# A wanted uniaxial stress for SiS2 (CdI2 type): finding the right strain along [11-20] under uniaxial stress

In this example, the strain along [11-20] under uniaxial stress is sought at which the uniaxial stress of SiS2 (CdI2 type) reaches −1.415 GPa, within 0.200 GPa. The question is answered by calculations with optB88-vdW in VASP 6.6.1. For this question, the settings at which runs can be carried out are -1, -0.5, +0.5 and +1 %, and no others.

The search is started at +1 %, where 1.742 GPa is obtained.

A value that is too high has been obtained. As more stretching needs more tensile stress, the next run is made at −0.5 %. This run yields −0.934 GPa.

If a straight line is drawn through the last two results, the target is reached at about −0.77 %. The run is made at the nearest available setting, −1 %, and gives −1.908 GPa.

No available setting gives a result within the tolerance. The target, −1.415 GPa, falls between the results of −1 % and −0.5 %, which are adjacent settings. Of these, −0.5 % comes closest, with −0.934 GPa. If a straight line is drawn between the two results, it meets the target at roughly −0.75 %.